### YZr3HfAlN2 (P3m1): pressure required for a given volume per atom

Calculations with MACE-MPA-0 in MACE are used to find the pressure at which the volume per atom of YZr3HfAlN2 (P3m1) equals 17.23 Å³ to within 0.09 Å³. Runs can only be made at the following settings: 0, 5, 10 and 15 GPa.

The initial calculation is made at 0 GPa and returns 17.98 Å³.

Status: the value is too high. It is known that pressure lowers the volume per atom. Setting 10 GPa lies on the side this indicates, and its result is 16.60 Å³.

A straight line through the last two runs reaches the target at about 5.4 GPa. The nearest available setting, 5 GPa, gives 17.23 Å³.

This is within tolerance of the target, and the search ends.

For reference, the following table gives every run made so far, in chronological order.

```
pressure (GPa)	volume per atom (Å³)
0	17.98
10	16.60
5	17.23
```